Among 13 crystals of three elements, is there one whose Debye temperature comes to 507.56 K, within 10.00 K? The Debye temperature of each candidate is worked out in turn, using PET-MAD-S 1.6 in UPET 0.3.1. Earlier calculations already give the volume per atom of each candidate, as the table below shows.

\begin{tabular}{lrr}
\hline
candidate & structure & volume per atom (Å³) \\
\hline
ZnCdTe2 & Pmc2\_1 & 31.708 \\
ZrHfN2 & P4/mmm & 11.891 \\
GeSn14C & F-43m & 31.604 \\
V6BiSb3 & R3m & 18.041 \\
ReTeS & F-43m & 21.316 \\
Ta3NbP4 & C2 & 15.777 \\
Cd4HgSe5 & I-4m2 & 29.039 \\
Ca3SnSe4 & Pm-3m & 26.500 \\
TiVSi2 & Cmmm & 13.585 \\
MoTeO6 & P4mm & 13.712 \\
ScAuC & P6\_3mc & 15.102 \\
InIrAs & half-Heusler & 19.631 \\
In2SbP & R3m & 30.111 \\
\hline
\end{tabular}

Previous results for crystals of three elements suggest a useful rule: where the volume per atom is larger, the Debye temperature is mostly lower. The search makes use of this. The first candidate is ReTeS, with a Debye temperature of 256.96 K. Too low, so we turn to a smaller volume per atom, choosing ZrHfN2 (11.891 Å³), which gives 510.72 K. That settles it: this is the crystal that meets the target of 507.56 K.